# Search over biaxial strain in the (001) plane for a chosen density of CuAu3 (Cu3Au type)

Search over biaxial strain in the (001) plane for CuAu3 (Cu3Au type): the density should come to 17.214 g/cm³ within 0.006 g/cm³. Calculations: EAM, LAMMPS. Runs are limited to 0, +0.5, +1 and +1.5 %.

Run 1 at 0 % yields 17.294 g/cm³. So far the result is too high. Because stretching a crystal usually lowers its density, the search moves to +0.5 %. The result there is 17.255 g/cm³. From a linear estimate, the target lies at about +1.03 %. Running the nearest setting, +1 %: 17.218 g/cm³. That lies close enough to the target of 17.214 g/cm³, and the search stops here after three runs.

Each run from the text above is listed below in the sequence in which it was done.

```
strain (%),density (g/cm³)
0,17.294
0.5,17.255
1,17.218
```